We want the change in volume per atom of Hg2AsF (R3m) to be -8.8 %, within 1.0 %, and vary the pressure to get there. The calculations use PBE in Quantum ESPRESSO 7.5. Possible runs are restricted to the settings 1, 2, 3 and 4 GPa.

Starting at 1 GPa, the value comes out as -3.9 %. Next run: 2 GPa, which gives -8.2 %. It was chosen because the first run used a setting at one end of the range and gave too high a value, so all remaining candidates lie on one side. This meets the target: at 2 GPa the value is -8.2 %. The search took two runs.